To find the biaxial strain in the (110) plane at which MnGa4 (Im-3m) has a maximum atomic spin moment of 1.11 μB (within 0.01 μB), I ran r2SCAN calculations in the unnamed code. Runs are restricted to the following settings: -1, 0, +1 and +2 %.

A first calculation at 0 % returns 1.15 μB. The result lies above the target, so a second point is needed to find the direction. At +2 % the value is 1.21 μB.

Linearly, the last two runs point to about −1.3 %. The nearest setting is −1 %, and the calculation there gives 1.11 μB. The value is acceptably close to 1.11 μB, so no further runs are needed.